The problem is to find which of 13 crystals that contain zirconium has a formation energy of -1.1814 eV/atom, within 0.0600 eV/atom. The formation energy is calculated with optB88-vdW in VASP 6.6.1, for one candidate at a time. The table below lists the mean nearest-neighbour distance of the candidates, as obtained in earlier calculations.

| candidate | structure | mean nearest-neighbour distance (Å) |
|---|---|---|
| ZrS2 | CdI2 type | 2.575 |
| Zr5Se4 | I4/m | 2.795 |
| ZrSeS | P3m1 | 2.618 |
| ZrTe | WC type | 2.936 |
| Zr4TiN5 | R-3m | 2.256 |
| ZrHfSO | P3m1 | 2.441 |
| Zr2SO | P-6m2 | 2.463 |
| ZrSe2 | P4_2/nmc | 2.696 |
| Zr2GaSb3 | P-4m2 | 2.933 |
| ZrSe2 | CdI2 type | 2.707 |
| ZrHfC2 | R-3m | 2.334 |
| Zr2CuSb3 | P-4m2 | 2.905 |
| Zr2AlSb3 | P-4m2 | 2.929 |

The choice is guided by a tendency seen in earlier results for crystals that contain zirconium: a larger mean nearest-neighbour distance mostly goes with a higher formation energy.

1. Starting with ZrTe, we obtain -0.9089 eV/atom.
2. Since the value is too high, the next candidate should have a smaller mean nearest-neighbour distance. We choose Zr5Se4 (2.795 Å), which gives -1.1711 eV/atom.

This meets the requirement, and the search is complete after two runs.